Sought is the biaxial strain in the (001) plane at which ZrTiPb2O6 (Pmm2) has an in-plane stress of −1.08 GPa, within 0.20 GPa. Calculations with PBEsol in VASP 6.6.1 are used. Only -1, -0.5, +0.5 and +1 % are supported as settings for new runs.

The calculation at −1 % yields −1.76 GPa.

It is known that more stretching needs more tensile stress. With the current value too low, −0.5 % was therefore chosen next, and −0.97 GPa was obtained.

With this, −1.08 GPa is matched within the tolerance after two runs, and the search is closed.

From interpolation between the runs, about −0.570 % would give exactly −1.08 GPa.